The task is to find the share of Ga replaced by Al at which Ga3InO6 (R3) has a band gap of 3.660 eV, within 0.080 eV. The runs use PBEsol in Quantum ESPRESSO. At settings other than 0, 33.3, 66.7 and 100 %, no runs are possible.

At 66.7 %, the first run gives 3.052 eV. That is too low, and one run alone does not show which way to go, so a second run is made at 0 %. It gives 2.120 eV.

Turning around after the wrong step, the run at 100 % gives 3.631 eV. Here the result meets the target of 3.660 eV within the tolerance, and the search is finished.